Choosing a crystal with a set bulk modulus from a group of crystals of space group Cm that contain phosphorus

The task was to find which of 12 crystals of space group Cm that contain phosphorus had a bulk modulus of 173 GPa, within 3 GPa. The bulk modulus was calculated with PBE in VASP 6.6.1 for one candidate at a time.

The table below lists the formation energy of each candidate, taken from earlier calculations.

```
candidate,formation energy (eV/atom)
Al2AsP,-0.5549
Al2Ga2SbAs2P,-0.3301
Al4As3P,-0.5185
Nb2AsP,-0.8583
Ga4SbAs2P,-0.2822
Al4Sb2AsP,-0.3222
In3AsPN,-0.0325
AlGa3SbAs2P,-0.3081
Al3As2P,-0.5297
Nb2AsP3,-0.6671
AlIn2As2P,-0.3269
Al2SbP,-0.3452
```

The choice was guided by earlier results for crystals of space group Cm that contain phosphorus, in which a higher formation energy was mostly found together with a lower bulk modulus.

For the first candidate, Al4As3P, the bulk modulus was 71 GPa.

This was too low, so a crystal with a lower formation energy was chosen next: Nb2AsP, whose formation energy was −0.8583 eV/atom. It gave 174 GPa.

This crystal was therefore the one sought, found after two runs.